# Picking one of the crystals that contain indium by its band gap

We have 14 crystals that contain indium. We want one with a band gap of 0.896 eV, give or take 0.070 eV. Each candidate is calculated separately with r2SCAN in GPAW.

We already know the mean atomic mass of each candidate. They are shown in the table below.

| candidate | structure | mean atomic mass (u) |
|---|---|---|
| YScInN3 | Pm | 48 |
| LiIn3 | P6_3/mmc | 88 |
| GaInAs2 | Pmn2_1 | 84 |
| InCuSi2O6 | R3 | 33 |
| InB5N6 | Cm | 21 |
| Al2InBP4 | P3m1 | 38 |
| YAlIn2N4 | C2/m | 50 |
| In3Cu2Au2Sn | Pmm2 | 123 |
| In3SbAsP | Pm | 95 |
| Al2In4Sb5P | P3m1 | 96 |
| ScTa2InO8 | P2 | 54 |
| Ga3In5Au4 | P-43m | 131 |
| Al3In5N8 | C2/m | 48 |
| In3CuAg2Sn2 | Pm | 108 |

Earlier results for crystals that contain indium show a trend. Those with a higher mean atomic mass mostly have a smaller band gap. We use this to guide our choice.

We start with InCuSi2O6. The calculation gives 0.630 eV. The result is below what we want. We turn to InB5N6, which has a lower mean atomic mass of 21 u. Its calculation gives 0.927 eV. Here we have found the crystal we were looking for. No more candidates need checking.